Progress on adjusting biaxial strain in the (001) plane to bring the mean nearest-neighbour distance of GaN (zinc blende) to a target value

We want to find the biaxial strain in the (001) plane at which the mean nearest-neighbour distance of GaN (zinc blende) comes to 1.952 Å, to within 0.001 Å, using Tersoff calculations in LAMMPS 22 Jul 2025. The setup allows runs at -0.75, 0, +0.75 and +1.5 % only, and nothing in between.

A first run at 0 % yields 1.948 Å.

Our current value was too low. Physics helps here: stretching a crystal usually moves its atoms apart. That fixes the side of the next setting, +0.75 %, and the run there gave 1.952 Å.

That result falls inside the tolerance, and the search ends after two runs.